### Matching a required Young's modulus among crystals of four elements

Here the task is to find, among 9 crystals of four elements, a crystal with a Young's modulus of 47.0 GPa, within 10.0 GPa. The Young's modulus is calculated in MACE with MACE-MPA-0, candidate by candidate. The volume per atom of every candidate is known from previous calculations and is collected in the following table.

\begin{tabular}{lr}
\hline
candidate & volume per atom (Å³) \\
\hline
TiIr2RuO8 (Pmmm) & 11.03 \\
Cd6TeSeS4 (C222) & 28.47 \\
NiCuPd4Sn2 (Pmmm) & 15.69 \\
ZrTi3CrN5 (I4mm) & 10.09 \\
NdMn6Si3Ge3 (P3m1) & 14.34 \\
Mg2TiGeS6 (R3) & 19.51 \\
HfTiNb2Si8 (Amm2) & 15.12 \\
Hf2Ti2AlN5 (Imm2) & 10.39 \\
CaMgHf2P4 (P4/mmm) & 19.23 \\
\hline
\end{tabular}

For crystals of four elements, previous results indicate that the Young's modulus is mostly lower where the volume per atom is larger. The search uses this to select candidates.

The first candidate is NdMn6Si3Ge3, whose Young's modulus comes out as 199.9 GPa.

To bring the value down, a crystal with a larger volume per atom is needed. Mg2TiGeS6, with 19.51 Å³, gives 51.3 GPa.

It is thus the crystal that was looked for.